## Finding the share of Sb replaced by Bi at which V3Sb2 (R-3m) reaches a target lattice parameter a

Which share of Sb replaced by Bi gives V3Sb2 (R-3m) a lattice parameter a of 5.613 Å, within 0.010 Å? Runs with PET-MAD-S 1.6 in UPET are carried out until this is settled. The setup permits calculations at 0, 25, 50, 75 and 100 %, and no other values can be chosen.

A first calculation is made at 0 %. The result is 5.484 Å.
An extreme setting was tried first. Its result falls short of the target, which leaves settings on one side only. Next: 50 %, with 5.611 Å.
Since this is within the tolerance, the search is complete.